Crystals of space group P-62m that contain nitrogen selected by their formation energy

One by one, 14 crystals of space group P-62m that contain nitrogen are calculated with PBEsol in Quantum ESPRESSO 7.5, with the goal of finding a formation energy of −1.2350 eV/atom within 0.0300 eV/atom. As a starting point, the following table gives the mean nearest-neighbour distance of each candidate, taken from earlier calculations.

```
candidate  mean nearest-neighbour distance (Å)
TaW2N3                                   2.191
Hf3WMo2N6                                2.165
Ta2WN3                                   2.049
Ta5VN6                                   2.036
HfTa5N6                                  2.095
NbV2N3                                   1.950
Ta2VN3                                   1.992
Ta2RuN3                                  2.055
TiTaWN3                                  2.047
TaN                                      2.074
Ba2H3NO6                                 1.374
Sr2H3NO6                                 1.346
Ta4V2C3N3                                2.160
Ta2MoN3                                  2.050
```

Earlier results give a useful pointer here: among crystals of space group P-62m that contain nitrogen, those with a larger mean nearest-neighbour distance tend, in most cases, to have a higher formation energy as well. The search starts with Ta5VN6, whose formation energy is found to be −1.3426 eV/atom. That falls short of the target, which points to a larger mean nearest-neighbour distance. The next candidate is Ta4V2C3N3 (2.160 Å), and it yields −0.7799 eV/atom. A linear estimate from the last two results suggests a mean nearest-neighbour distance near 2.060 Å. The closest remaining candidate is Ta2RuN3, with 2.055 Å, which yields −0.8941 eV/atom. As the value is too high, the next candidate should have a smaller mean nearest-neighbour distance. For TiTaWN3, with 2.047 Å, the calculation gives −1.2370 eV/atom. The search thus ends with this crystal, which matches the target of −1.2350 eV/atom within the tolerance. In total it took four runs.